A sequence of runs with G0W0@PBE in VASP is carried out to identify the strain along [100] under uniaxial stress at which the minimum direct gap of BaTiO3 (P4mm) equals 3.750 eV within 0.006 eV. The crystal structures had previously been relaxed with r2SCAN. The settings considered here are restricted to -1, -0.5, 0, +0.5 and +1 %.

The search is begun at 0 %, where 3.706 eV is found. This value is too low, and a single run does not show in which direction to proceed, so a second run is made at −0.5 %. It gives 3.730 eV. A straight line through the last two runs reaches the target at about −0.92 %. The nearest available setting, −1 %, gives 3.762 eV. The results for −1 % and −0.5 % lie on either side of 3.750 eV, and no other settings are available between them. Since both miss the tolerance, the search is concluded without success. The closer result, 3.762 eV, belongs to −1 %, and a linear estimate places the target near −0.81 %.